To find the biaxial strain in the (110) plane at which GaCuS2 (I-42d) had a density of 4.709 g/cm³, within 0.010 g/cm³, a series of LDA calculations was run in SIESTA. Runs could be performed only at -3.6, -2.4, -1.2 and 0 %.

Starting at -1.2 %, the first result was 4.603 g/cm³. The result up to this point had been too low. As stretching a crystal usually lowers its density, -3.6 % lay on the side that should correct this, and it gave 4.735 g/cm³.

Since the target fell between the values at -3.6 % and -1.2 %, -2.4 % was chosen next. It gave 4.669 g/cm³. Although the target of 4.709 g/cm³ fell between the results for the neighbouring settings -3.6 % and -2.4 %, both missed it by more than the tolerance. The best of them was -3.6 %, which gave 4.735 g/cm³. A linear estimate put the target at about -3.1 %.